I wanted to find the strain along [010] under uniaxial stress at which Zr2TiSe5S (Cm) had a volume per atom of 23.925 Å³, to within 0.030 Å³, and ran r2SCAN+D3(BJ) calculations in VASP to find it. Only the settings -1, 0, +1 and +2 % were available for runs, so I could not check anything in between.

The first run, at 0 %, gave 23.862 Å³. With the result too low, I used the fact that stretching a crystal usually gives it more volume to pick the side of the next step. +2 % gave 24.155 Å³. The results at 0 % and +2 % bracketed the target, so I ran +1 % next, between them, and got 24.014 Å³. The target of 23.925 Å³ could not be reached with the available settings. It sat between the results for the adjacent settings 0 % and +1 %, neither of which was within the tolerance. 0 % was the closer one, at 23.862 Å³, and linear interpolation suggested about +0.4 %.